We want the minimum direct gap of Zr2HfTiO8 (C222) to come to 2.95 eV, give or take 0.01 eV, and we look for the strain along [001] under uniaxial stress that does this. Each run is a PBEsol calculation in VASP. Keep in mind that runs are possible only at -1.6, -0.8, 0, +0.8 and +1.6 %.

The starting run at 0 % comes out at 3.01 eV. We are above the target and need a second point to find the direction. At +0.8 % the result is 2.99 eV. A linear estimate from the last two runs puts the target near +2.40 %. We run at +1.6 %, the closest available setting, and get 2.96 eV. With 2.96 eV at +1.6 %, we are within range of 2.95 eV, and the search ends after three runs.